We are given 9 films that contain oxygen. We look for one whose ionisation energy equals 7.965 eV to within 0.100 eV. Each candidate is calculated separately with HSE06@PBE in GPAW. The geometries used here come from an earlier relaxation with r2SCAN. The table lists the band gap of each candidate. These values come from earlier calculations.

```
candidate        crystal structure    film  band gap (eV)
MgGeO3(001)                   Pnma   9.9 Å           3.59
CaLi2SiO4(100)               I-42m   7.6 Å           5.37
NbAlO4(010)                   Pbcn  16.9 Å           4.66
CsAuO(100)                    Cmcm   5.8 Å           2.30
Ta2O5(010)                    Cmmm   6.6 Å           3.79
PbSbAsO6(11-20)               P312  10.4 Å           4.04
AlInO3(10-10)             P6_3/mmc   5.7 Å           3.16
Al2O3(001)                    C2/m  10.9 Å           4.70
NaHO(010)                   P2_1/m  10.1 Å           4.33
```

For films that contain oxygen, earlier results link the band gap to the ionisation energy. A larger band gap mostly comes with a higher ionisation energy. The search follows this trend.

First we take Ta2O5(010). Its ionisation energy is 6.827 eV. This is too low. So we choose a crystal with a larger band gap: NaHO(010), with 4.33 eV. It gives 5.639 eV. This is unexpected. The result for NaHO(010) is further from the target, although its band gap pointed the other way. Other factors besides the band gap must matter. We carry on. We are below the target. We therefore move to a larger band gap. The candidate CaLi2SiO4(100) has 5.37 eV and gives 8.220 eV. Too high. Next comes Al2O3(001), with a smaller band gap of 4.70 eV. It yields 7.887 eV. This is within the tolerance. So this crystal is the one we were looking for.